# HfSnSe3S (P3m1): the biaxial strain in the (0001) plane that gives a chosen volume per atom

At which biaxial strain in the (0001) plane does the volume per atom of HfSnSe3S (P3m1) reach 23.50 Å³, within 0.07 Å³? Calculations with PBE+D3(BJ) in VASP 6.6.1 answer this. Calculations can be done at -2, -1, 0, +1 and +2 % and at no other setting.

The search begins at 0 %, with a result of 24.14 Å³. It is known that stretching a crystal usually gives it more volume. With the current value too high, the search continues at −1 %, which yields 23.80 Å³. The last two runs, joined by a straight line, point to about −1.9 %. At −2 %, the nearest setting available, the result is 23.45 Å³. The search ends here, after three runs: −2 % gives 23.45 Å³, close enough to 23.50 Å³.